**A hunt through point defects in crystals that contain nitrogen for a given defect formation energy**

The task: find, among 12 point defects in crystals that contain nitrogen, a crystal whose defect formation energy comes within 0.2 eV of 3.2 eV. Quantum ESPRESSO 7.5 computes one candidate after the other with PBE.

The table below shows the outward shift of the neighbours of every candidate, taken from earlier calculations.

```
candidate,crystal structure,defect,mean outward shift of neighbours (Å)
Li16Nb2N8O,R-3,"Li vacancy (next to 6 Li and 4 N), cell of 26 atoms",-0.08
Al2PN,P3m1,"P-on-Al antisite (3-fold site), cell of 36 atoms",0.42
Ti2CN,R-3m,"Ti vacancy (next to 6 C), cell of 31 atoms",0.05
Zr2TiN3,I4/mmm,"Zr vacancy, cell of 29 atoms",0.09
Al5GaIn2N8,P3m1,"N vacancy (site 8 of 8), cell of 47 atoms",0.10
YSc2N3,C2/m,"N vacancy (site 3 of 4), cell of 23 atoms",0.06
Ta2NbN3,P-6,"Ta-on-Nb antisite, cell of 36 atoms",-0.01
InAlN2,P3m1,"N vacancy (site 5 of 6), cell of 35 atoms",0.03
Hf2Ti3C2N3,R3m,"Ti vacancy (site 3 of 3), cell of 39 atoms",0.09
Ta2Nb2CN3,P3m1,"N vacancy (site 1 of 3), cell of 31 atoms",-0.01
CdSiN2,R3m,"Cd vacancy, cell of 27 atoms",-0.11
GaInN2,P-4m2,"In vacancy, cell of 31 atoms",0.14
```

Earlier data on point defects in crystals that contain nitrogen suggest that the outward shift of the neighbours and the defect formation energy rise together: a larger outward shift of the neighbours mostly comes with a higher defect formation energy. The choice of candidates follows this. The search starts with the Cd vacancy in CdSiN2. Its defect formation energy is 1.5 eV. The result falls short. The next candidate, the Ta-on-Nb antisite in Ta2NbN3, has a larger outward shift of the neighbours of −0.01 Å and yields 0.0 eV. Here the rule of thumb fails: the Ta-on-Nb antisite in Ta2NbN3 lands further from the target, and the outward shift of the neighbours proves only a rough guide. The search continues. To raise the value, we try the In vacancy in GaInN2, with an outward shift of the neighbours of 0.14 Å, which is larger. It returns 5.4 eV. To bring the value down, we try the N vacancy in InAlN2, with an outward shift of the neighbours of 0.03 Å, which is smaller. It returns 1.5 eV. Too low. We turn to the N vacancy in Al5GaIn2N8, whose outward shift of the neighbours is larger at 0.10 Å, and obtain 4.4 eV. Drawing a straight line through the latest two points, we expect the target at an outward shift of the neighbours of about 0.07 Å. The N vacancy in YSc2N3, with 0.06 Å, is the nearest choice and returns 3.3 eV. The result meets the target of 3.2 eV, so this crystal is the answer.